At what thickness of a film with (11-20) faces does GaAlN2 (P3m1) reach a mean nearest-neighbour distance of 1.8748 Å, to within 0.0010 Å? I run SevenNet-l3i5 calculations in SevenNet to answer that. I can run the calculations at 4.8, 6.3, 7.9 and 9.5 Å and at no other settings.

I start at 4.8 Å and get 1.8572 Å.

A value below the target came from the very first run, which used an extreme setting. Only the settings on the opposite side are left, and 6.3 Å is tried next, giving 1.8575 Å.

The step helps but falls short, so 9.5 Å is next. It gives 1.8776 Å.

Since the runs at 6.3 Å and 9.5 Å bracket the target, I run 7.9 Å in between and get 1.8745 Å.

It falls within the tolerance, which ends the search after four runs.